### Adjusting thickness of a film with (11-20) faces to reach a set mean nearest-neighbour distance for GaInF6 (R-3)

Search over the thickness of a film with (11-20) faces for GaInF6 (R-3), target mean nearest-neighbour distance 1.8961 Å, tolerance 0.0020 Å. Method PBEsol, program unnamed. Only the following settings are open for runs: 5.2, 7.8, 10.3 and 12.9 Å.

Run 1, at 7.8 Å, gives 1.8801 Å. Below target. To find the direction, a second run at 5.2 Å: 1.8622 Å. Direction reversed: run at 10.3 Å, giving 1.8897 Å. Right direction, too short a step. Run at 12.9 Å: 1.8957 Å. The target was 1.8961 Å, and this result is within tolerance. Done.